**Screening of crystals of space group C2 by band gap**

Of 12 crystals of space group C2, the one whose band gap equals 1.30 eV to within 0.06 eV is to be identified. Calculations are done singly, with PBEsol using Quantum ESPRESSO 7.5.

Earlier calculations provide the formation energy for every candidate, as given in the following table.

```
candidate    formation energy (eV/atom)
K2Hg3Ge2S8                      −0.5671
Zn6TeSe3S2                      −0.6535
In5As3N2                        −0.0420
Zn4Te2SeS                       −0.5222
K2Hg3Si2S8                      −0.7038
K2Hg3Pb2S8                      −0.3931
Mg2ZnCdO4                       −1.9512
Al3GaIn6P10                     −0.3221
Ga2In8As8PN                     −0.1428
K2Hg3Sn2S8                      −0.5532
Y2Sc2AlGaN6                     −1.4250
Fe2Se2S                         −0.3984
```

In earlier work on crystals of space group C2, crystals with a higher formation energy have mostly shown a smaller band gap. The next candidate is chosen with this in mind.

The search began with K2Hg3Pb2S8. Its band gap came out as 0.80 eV. The value lies below the target. The next calculation was for K2Hg3Si2S8, which has a lower formation energy (−0.7038 eV/atom), and the result was 1.57 eV. The straight line through the two latest results met the target at a formation energy of about −0.5949 eV/atom, and K2Hg3Ge2S8, at −0.5671 eV/atom, was the nearest candidate left. It gave 1.44 eV. Drawing a straight line through the previous two results pointed to a formation energy of about −0.4199 eV/atom. Among those left, Fe2Se2S (−0.3984 eV/atom) was closest. Its result was 0.00 eV. A linear estimate from the last two results placed the target at a formation energy of about −0.5507 eV/atom. The nearest candidate left was K2Hg3Sn2S8 (−0.5532 eV/atom), which gave 1.27 eV. The result matches the target of 1.30 eV, so this is the crystal that was looked for. The search took five runs.